Screening crystals that contain boron for a target minimum direct gap

Among 14 crystals that contain boron, the aim is a minimum direct gap of 4.03 eV within 0.10 eV. Candidates are calculated one after another with r2SCAN in VASP 6.6.1. From earlier calculations, the volume per atom of every candidate is already known, as listed below.

```
candidate	volume per atom (Å³)
Al2B3P5 (R3m)	14.977
BPS4 (I-4)	19.053
Al5B2As7 (R3m)	20.346
YScB2S6 (R-3)	20.607
B5SbAs2P2 (Imm2)	13.664
ScAl3B4N8 (Pm)	8.730
CuBO2 (P2_1/c)	11.153
BP (zinc blende)	11.635
AlB2SbP2 (P3m1)	16.809
YBO3 (cubic perovskite)	8.296
Y2AlBN4 (Cm)	13.207
GaBAsP (Pmm2)	16.761
Al5BN6 (P3m1)	9.700
AlGa2BP4 (Cm)	17.956
```

Since earlier results for crystals that contain boron show a smaller minimum direct gap mostly where the volume per atom is larger, the candidates are chosen with this in mind.

First comes GaBAsP, whose minimum direct gap comes out as 0.65 eV.

Too low. Moving to a smaller volume per atom, the next choice is YBO3 (8.296 Å³), which yields 4.01 eV.

That is close enough to 4.03 eV, so the search stops after two runs.